**Finding the share of Cl replaced by Br at which ZrHfCl8 (P2) reaches a target lattice parameter a**

Calculations with PBE+D3(BJ) in VASP were used to determine the share of Cl replaced by Br at which ZrHfCl8 (P2) attains a lattice parameter a of 6.5133 Å, within 0.0200 Å. Only the settings 0, 25, 50, 75 and 100 % are accessible in the present set of runs.

The first run, at 25 %, gives 6.2832 Å. To establish a direction after this too-low value, we calculated at 75 %, obtaining 6.4478 Å. Linear estimation from the last two results places the target near 95 %, so we ran 100 %, which yields 6.5206 Å. No further settings were tried, as this value falls within the tolerance. The search thus required three runs.